## Search over biaxial strain in the (001) plane for a chosen mean nearest-neighbour distance of ZrHf3Se2S6 (Pm)

For ZrHf3Se2S6 (Pm), the biaxial strain in the (001) plane is varied until the mean nearest-neighbour distance reaches 2.580 Å within 0.002 Å. All runs use PBE+D3(BJ) in VASP. Runs are available only at the following settings: 0, +1.5, +3 and +4.5 %.

At 0 %, the first run yields 2.556 Å. +3 % is chosen next because the value is too low and stretching a crystal usually moves its atoms apart. The calculation returns 2.579 Å. With this result inside the tolerance, the workflow finishes after two runs.